We determine the biaxial strain in the (0001) plane at which WMo3SeS7 (P3m1) attains a minimum direct gap of 1.00 eV to within 0.02 eV, using PBE+D3(BJ) in the unnamed code. Calculations are available only at -1, 0, +1 and +2 %.

Starting from 0 %, the calculation gives 1.18 eV.

This is too high, and one run does not show which direction lowers it. A second run at +2 % gives 0.96 eV.

The runs at 0 % and +2 % enclose the target. An intermediate run at +1 % returns 1.06 eV.

The target of 1.00 eV lies between the results for the neighbouring settings +1 % and +2 %, but neither is within the tolerance. The closest is +2 %, with 0.96 eV. Linear interpolation between the two places the target at about +1.6 %.